### Choosing the pressure for In2CdGeO6 (P-6m2) to reach a set mean nearest-neighbour distance

We want to find the pressure at which In2CdGeO6 (P-6m2) has a mean nearest-neighbour distance of 1.9896 Å, allowing a tolerance of 0.0010 Å. The calculations use PBEsol in Quantum ESPRESSO 7.5. Only the settings 0, 2.5, 5, 7.5 and 10 GPa were available for the runs.

A first calculation at 7.5 GPa gives a value of 1.9676 Å. With the value too low, the choice of the next setting follows from the fact that pressure usually brings the atoms closer together. Accordingly, 5 GPa is tried next, and it yields 1.9747 Å. Based on a linear estimate through the last two runs, the target should lie at about -0.2 GPa. At 0 GPa, the nearest available setting, the result is 1.9895 Å. The run at 0 GPa gives 1.9895 Å, which meets the target of 1.9896 Å. In total, three runs were needed.

For reference, every run from the preceding steps is collected here in chronological order.

| pressure (GPa) | mean nearest-neighbour distance (Å) |
|---|---|
| 7.5 | 1.9676 |
| 5 | 1.9747 |
| 0 | 1.9895 |